We look for a crystal among 11 crystals of space group Cc whose shear modulus is 12.0 GPa, to within 1.0 GPa. Each candidate is calculated in turn with PBEsol, using VASP.

The following table lists the volume per atom of each candidate, taken from earlier calculations.

\begin{tabular}{lr}
\hline
candidate & volume per atom (Å³) \\
\hline
BaPCl & 29.479 \\
SiS2 & 22.940 \\
AlGaSe3 & 24.386 \\
Ti2N2O & 10.321 \\
MgSiS3 & 22.160 \\
TiSiN2O & 14.115 \\
TiGeN2O & 15.408 \\
In2S3 & 25.399 \\
Al2S3 & 21.230 \\
SiGeSb2O & 23.732 \\
Ga2TeSeS & 26.573 \\
\hline
\end{tabular}

Since earlier results for crystals of space group Cc show that a larger volume per atom mostly goes with a lower shear modulus, the volume per atom serves as a guide in this search. Starting with Al2S3, we obtain a shear modulus of 23.9 GPa. The result lies above the target. We therefore move to a larger volume per atom and calculate SiGeSb2O (23.732 Å³), which yields 16.0 GPa. From a linear estimate through the last two results, the target lies near a volume per atom of 24.999 Å³. The closest remaining candidate is In2S3, at 25.399 Å³, which gives 13.0 GPa. This crystal therefore meets the requirement, which completes the search.